### Finding the strain along [0001] under uniaxial stress that gives GaInO3 (P6_3/mmc) a desired maximum zone-centre phonon frequency without LO shift

The aim here is to find the strain along [0001] under uniaxial stress at which GaInO3 (P6_3/mmc) has a maximum zone-centre phonon frequency without LO shift of 658 cm⁻¹ to within 4 cm⁻¹. We address this with PBEsol in VASP 6.6.1. Runs are available at -1.5, 0, +1.5 and +3 % and at no other settings.

At 0 %, the starting point, the result is 648 cm⁻¹. This is too low, and a single run does not tell us which way to go, so we made a second run at -1.5 %. It gives 667 cm⁻¹. No available setting meets the tolerance. The target of 658 cm⁻¹ lies between the results for the neighbouring settings -1.5 % and 0 %, but neither is close enough. The nearer of the two is -1.5 %, at 667 cm⁻¹, and a straight line between the two results reaches the target at about -0.8 %.